To identify which of 11 crystals that contain magnesium reaches a minimum direct gap of 4.6 eV within 0.1 eV, the minimum direct gap is calculated candidate by candidate with LDA as implemented in GPAW.

For all candidates the mean atomic mass is available beforehand, as given below.

| candidate | structure | mean atomic mass (u) |
|---|---|---|
| MgZn2SeS2 | P3m1 | 49.69 |
| MgZnO2 | R3m | 30.42 |
| MgPbSeS | P-6m2 | 85.63 |
| MgZn3O4 | P-4m2 | 35.56 |
| LuYMgO4 | I4mm | 50.31 |
| MgCdTe2 | R3m | 97.98 |
| Mg3HgSe4 | P-43m | 73.67 |
| CaMgO2 | R-3m | 24.10 |
| MgGeO3 | P4mm | 28.99 |
| Mg2ZrGeO6 | R3 | 30.85 |
| MgZn2Se3 | Imm2 | 65.33 |

Among crystals that contain magnesium, a higher mean atomic mass has been found in earlier results to go mostly with a smaller minimum direct gap, and the selection was guided accordingly.

Calculation of Mg3HgSe4 as the first candidate yields 1.4 eV. The result lies below the target. Accordingly, MgGeO3, whose mean atomic mass of 28.99 u is lower, is calculated next and gives 2.6 eV. To raise the result, a crystal with a lower mean atomic mass is selected: CaMgO2 (24.10 u). Its calculation yields 4.6 eV. This crystal is therefore the one that was sought, and the search was concluded after three runs.